We calculate the minimum optical phonon frequency of Pd3Se2 (R32) with MACE-MPA-0 in MACE at several values of the pressure, and stop when it reaches 103.09 cm⁻¹ within 1.00 cm⁻¹. At present the workflow accepts just the settings 0, 2.5, 5, 7.5 and 10 GPa.

The first run, at 0 GPa, gives 83.61 cm⁻¹.

Because the first run starts at the end of the available range and falls short of the target, the search continues only on the remaining side. Setting 5 GPa follows and yields 93.50 cm⁻¹.

By a linear estimate, the target lies at about 9.8 GPa. The run at 10 GPa, the nearest available setting, gives 102.81 cm⁻¹.

This falls within the tolerance, which completes the search in three runs.